Target volume per atom among crystals of space group P-3m1

Which of 8 crystals of space group P-3m1 has a volume per atom of 12.450 Å³, to within 0.600 Å³? Calculations with PET-OMat-S in UPET 0.3.1, one candidate at a time, answer this.

Below, each candidate is listed with its known mean atomic mass.

```
candidate    mean atomic mass (u)
Al6Co2AgIr3                 80.36
WMoTeO9                     45.95
ZrRu5N6                     56.72
Co2NiSi6                    38.34
YMn2Sb2                     88.46
Co2NiRu3                    79.96
GdMn2Sb2                   102.13
WMoC2                       75.95
```

Earlier results for crystals of space group P-3m1 show that those with a higher mean atomic mass mostly have a larger volume per atom, which guides the choice.

The first candidate is ZrRu5N6, and its volume per atom comes out as 10.149 Å³. The result is too low. Choosing a higher mean atomic mass, we take Co2NiRu3, whose mean atomic mass is 79.96 u, and get 12.435 Å³. This is the crystal we were looking for, so the search ends here.